Locating the wanted density of states near the Fermi level among crystals of space group P2/m

The search covers 12 crystals of space group P2/m and looks for a density of states near the Fermi level of 0.605 states/eV per atom within 0.010 states/eV per atom. Each candidate is calculated in turn with PBEsol in GPAW. Earlier calculations give the mean nearest-neighbour distance of each candidate:

| candidate | mean nearest-neighbour distance (Å) |
|---|---|
| TaMo5 | 2.70 |
| TaNbW2 | 2.77 |
| TaNb4Ru5 | 2.63 |
| TaNbMo2 | 2.74 |
| ZrTiGe2 | 2.65 |
| NiAgAu2Sn4 | 2.67 |
| In4Cu3Au | 2.60 |
| TiMo5 | 2.68 |
| Al3CuAg | 2.54 |
| ZrWMo2N4 | 2.17 |
| NiPdTe2Se2 | 2.48 |
| AlWMo2 | 2.66 |

For crystals of space group P2/m, the density of states near the Fermi level is mostly higher where the mean nearest-neighbour distance is larger, according to earlier results. The next candidate is chosen on this basis. Run 1: TaNbW2, giving 0.684 states/eV per atom. To lower the result, TiMo5 is tried, with a smaller mean nearest-neighbour distance of 2.68 Å. It gives 0.607 states/eV per atom. This is the crystal being looked for. The search ends after two runs.